The question is which of 11 crystals that contain gallium has an estimated Vickers hardness of 15 GPa, within 1 GPa. The estimated Vickers hardness is calculated with SevenNet-l3i5 in SevenNet, one candidate after the other. Earlier calculations provide the formation energy for all candidates, as listed here.

| candidate | structure | formation energy (eV/atom) |
|---|---|---|
| Al2Ga2InSb5 | C2 | −0.14 |
| AlGa5N6 | Cm | −0.66 |
| GaAlSb2 | Pmc2_1 | −0.15 |
| Al2Ga2PN3 | Pm | −0.63 |
| Al3Ga3As5P | Cm | −0.44 |
| Ga2In3As5 | C2 | −0.28 |
| AlGa4InN6 | P3m1 | −0.52 |
| GaInAs2 | P-4m2 | −0.28 |
| Ga3SbAs2 | P3m1 | −0.26 |
| Ga5SbAs3P | R3m | −0.30 |
| GaInSb2 | P3m1 | −0.11 |

Earlier results for crystals that contain gallium show that those with a higher formation energy mostly have a lower estimated Vickers hardness. This guides the choice. The first candidate is GaAlSb2. Its estimated Vickers hardness comes out as 3 GPa. This is too low. So a crystal with a lower formation energy is next: AlGa5N6, with −0.66 eV/atom. It gives 15 GPa. This crystal meets the target of 15 GPa. The search ends here.